### Screening oxygen interstitials in crystals that contain selenium by defect formation energy

This search looks for a crystal among 9 oxygen interstitials in crystals that contain selenium whose defect formation energy comes to -1.048 eV, to within 0.050 eV. Each is calculated in turn with r2SCAN in the unnamed code. For each candidate, maximum shift of a host atom is already known from earlier calculations:

| candidate | crystal structure | defect | max. shift of a host atom (Å) |
|---|---|---|---|
| Cd5SeS4 | R3m | O interstitial, cell of 31 atoms | 0.700 |
| Zn4Te2SeS | Cm | O interstitial, cell of 33 atoms | 0.728 |
| Zn5Cd2Se2S5 | R3m | O interstitial, cell of 43 atoms | 0.541 |
| Cu3Se2 | P-42_1m | O interstitial, cell of 31 atoms | 0.476 |
| InCuSe2 | P-4m2 | O interstitial, cell of 33 atoms | 0.490 |
| BaSc2Se4O12 | P-1 | O interstitial, cell of 39 atoms | 0.443 |
| Be4Se3S | P-43m | O interstitial, cell of 65 atoms | 0.650 |
| Y4Te4SeS | Imm2 | O interstitial, cell of 31 atoms | 1.996 |
| Mg2SeS | R3m | O interstitial, cell of 33 atoms | 0.714 |

Guide for the selection: in earlier results for oxygen interstitials in crystals that contain selenium, maximum shifts of a host atom and defect formation energies mostly move in opposite directions.

Run 1, the O interstitial in Cd5SeS4: 0.128 eV. This is too high, so a crystal with a larger maximum shift of a host atom comes next: the O interstitial in Zn4Te2SeS, whose maximum shift of a host atom is 0.728 Å. It gives -0.244 eV. Result too high. Next candidate the O interstitial in Y4Te4SeS, maximum shift of a host atom 1.996 Å, larger than before. Result -3.849 eV. Search closed without a match. From the results so far and the selection rule, the wanted crystal should have a maximum shift of a host atom between 0.728 Å and 1.996 Å, but none of the untried candidates falls in that range. Closest result: -0.244 eV for the O interstitial in Zn4Te2SeS.